Finding the biaxial strain in the (0001) plane that gave MoSeS (P-6m2) a set effective electron mass

Calculations with LDA in CP2K were used to find the biaxial strain in the (0001) plane that brought the effective electron mass of MoSeS (P-6m2) to 0.510 mₑ, within 0.009 mₑ. Geometry: relaxed with PBE+D3(BJ) prior to the calculations recorded here. Only the settings -2.25, -1.5, -0.75 and 0 % were available for runs.

Run 1 was made at 0 % and gave 0.635 mₑ. The first run had used a setting at one end of the range, and its result was too high. Only settings on one side were left, so -1.5 % came next. It gave 0.487 mₑ. Target bracketed by -1.5 % and 0 %. Next run at -0.75 %, in between: 0.516 mₑ. The result lay within the tolerance, so the search stopped there.